At what biaxial strain in the (001) plane does the volume per atom of TaCo3Ru3W (P4mm) reach 13.15 Å³, within 0.02 Å³? Calculations with PET-MAD-S 1.6 in UPET answer the question. The calculations could be run only at -1.5, -0.75, 0, +0.75 and +1.5 %.

We start at 0 %. The result is 12.99 Å³.

The value stands too low at this point. Because stretching a crystal usually gives it more volume, the right move is clear. The search goes to +0.75 %. There it finds 13.08 Å³.

Following a straight line through the last two points leads to about +1.33 %. The nearest setting on offer is +1.5 %, and it yields 13.16 Å³.

This meets the target closely enough, and the search ends.